# Search over pressure for a chosen band gap of InBr (Cmcm)

For InBr (Cmcm), the pressure is varied until the band gap reaches 1.281 eV within 0.050 eV. Each run is a TASK calculation in GPAW. For the crystal structures, a prior relaxation with r2SCAN was used. The data set covers 0, 1.5, 3 and 4.5 GPa and no intermediate settings.

The first run, at 0 GPa, gives 2.139 eV. Starting from an end of the range produced a value that was too high, so all remaining candidates lie on one side. Next in line is 3 GPa, with a result of 1.312 eV. That result is close enough to 1.281 eV, and the search stops after two runs.